Task: find the strain along [001] under uniaxial stress at which the volume per atom of CaSe (rock salt) reaches 25.67 Å³, within 0.02 Å³. Each trial is a PBEsol calculation in Quantum ESPRESSO. For this exercise, the available settings are limited to 0, +0.75, +1.5 and +2.25 %.

At 0 %, the first run gives 25.25 Å³.

So far the result is too low, and it is known that stretching a crystal usually gives it more volume. The search therefore continues with +1.5 % and obtains 25.52 Å³.

From a linear estimate based on the last two runs, the target lies near +2.33 %. The closest setting we can use is +2.25 %, giving 25.66 Å³.

That is close enough to 25.67 Å³ to lie within the tolerance, so the search stops after three runs.